### Matching a prescribed Young's modulus within a set of crystals that contain oxygen

Among 11 crystals that contain oxygen, we search for one with a Young's modulus of 223.8 GPa within 7.0 GPa. Candidates are computed one by one using r2SCAN+rVV10 in the unnamed code. Earlier calculations give the formation energy of each candidate, as listed below.

<table>
<tr><th>candidate</th><th>structure</th><th>formation energy (eV/atom)</th></tr>
<tr><td>SrBi2O6</td><td>P-31m</td><td>-1.5479</td></tr>
<tr><td>AlGaCu2O4</td><td>P-3m1</td><td>-1.9316</td></tr>
<tr><td>MgZnSn2O6</td><td>R3</td><td>-2.0854</td></tr>
<tr><td>LaLuZr2O7</td><td>Imma</td><td>-3.8060</td></tr>
<tr><td>YAlO3</td><td>cubic perovskite</td><td>-3.6010</td></tr>
<tr><td>In2Ag3BiO6</td><td>C2/m</td><td>-1.1173</td></tr>
<tr><td>ScAlIn2O6</td><td>P-6m2</td><td>-2.6983</td></tr>
<tr><td>MgZnCd2O4</td><td>Amm2</td><td>-1.6904</td></tr>
<tr><td>PbSO4</td><td>Pmn2_1</td><td>-1.6246</td></tr>
<tr><td>Li2ZrWO6</td><td>P4/m</td><td>-2.6565</td></tr>
<tr><td>Y2ScAlO6</td><td>P-6m2</td><td>-3.7388</td></tr>
</table>

Within crystals that contain oxygen, previous results link a higher formation energy mostly to a lower Young's modulus. The next candidate is chosen with this in mind.

The first candidate, AlGaCu2O4, gives a Young's modulus of 201.9 GPa.

Since the value is too low, MgZnSn2O6 is tried next, having a lower formation energy of -2.0854 eV/atom. It yields 187.7 GPa.

Against expectation, MgZnSn2O6 moves the result away from the target, so more than formation energy is at work. The search proceeds. A lower formation energy is needed, and Li2ZrWO6 (-2.6565 eV/atom) is calculated next, returning 222.8 GPa.

Since this agrees with the target of 223.8 GPa, the search ends with this crystal.